Target density of MgZnHgTe3 (P3m1) by varying the biaxial strain in the (0001) plane

At which biaxial strain in the (0001) plane does the density of MgZnHgTe3 (P3m1) reach 5.622 g/cm³, within 0.020 g/cm³? Calculations with MACE-MPA-0 in MACE answer this. We can run at -4.5, -3, -1.5 and 0 % and at no other setting.

Starting at 0 %, we obtain 5.516 g/cm³. -1.5 % is run next, because the value is too low and stretching a crystal usually lowers its density. It gives 5.628 g/cm³. The result is within tolerance, which ends the search after two runs. Between the runs, an interpolation puts exactly 5.622 g/cm³ near -1.42 %.